**Searching among crystals that contain silver for a given density**

Calculations with EAM in LAMMPS are used to find which of 11 crystals that contain silver reaches a density of 9.837 g/cm³, within 0.300 g/cm³. We go through the candidates one by one. The table below gives the mean atomic mass of each candidate, which is known in advance.

```
candidate           mean atomic mass (u)
AgPt3 (Cu3Au type)                 173.3
AlCu2Ag (Pm)                        65.5
Cu2Ag3 (P4/nmm)                     90.1
Cu2AgPt (C2/m)                     107.5
Ag2Pd7 (P-31m)                     106.7
AgMo (CsCl type)                   101.9
FeAg3 (Fm-3m)                       94.9
AgPd (P4/mmm)                      107.1
Ag2Au3Pt (P4mm)                    167.0
Ag3Pd (Cu3Au type)                 107.5
Ag3Pt (Pmmm)                       129.7
```

We can make use of earlier results for crystals that contain silver. In those, the mean atomic mass and the density mostly rise together, so a higher mean atomic mass points to a higher density. We begin with AgPd. Its density comes out as 11.335 g/cm³. We are above the target, so the next crystal should have a lower mean atomic mass. FeAg3 fits, with 94.9 u, and gives 9.848 g/cm³. This crystal meets the target of 9.837 g/cm³. The search took two runs.